The question here is at which share of In replaced by Al the lattice parameter b of YSc2In2N5 (C2/m) reaches 15.8657 Å, within 0.0400 Å. It is answered with PBEsol calculations in VASP. For this question the available runs cover 0, 25, 50, 75 and 100 % only.

A first calculation at 0 % returns 16.4500 Å. Too high at the extreme setting, so the next run moves inward. At 50 % the result is 16.0468 Å.

A linear estimate from the last two results puts the target near 72 %, so the next run is at 75 %, the closest setting available, and gives 15.8595 Å. With this the result falls inside the tolerance, so no further runs are needed.

All runs from the steps above are collected in the table below, kept in the order in which they were done.

```
share replaced (%)    b (Å)
0                   16.4500
50                  16.0468
75                  15.8595
```